The goal is a lattice parameter c of 7.387 Å, within 0.007 Å, for LuYAl2O6 (I-42m), and the setting we vary is the pressure. All runs use PET-OMat-S in UPET 0.3.1. Runs are only possible at the following settings: 0, 5, 10, 15 and 20 GPa.

The search begins at 0 GPa, where the value is 7.425 Å. Our current value is too high. Physics points the way here: pressure usually shortens the lattice parameters. Following that, we moved to 5 GPa and obtained 7.390 Å. This meets the tolerance, and the search is finished.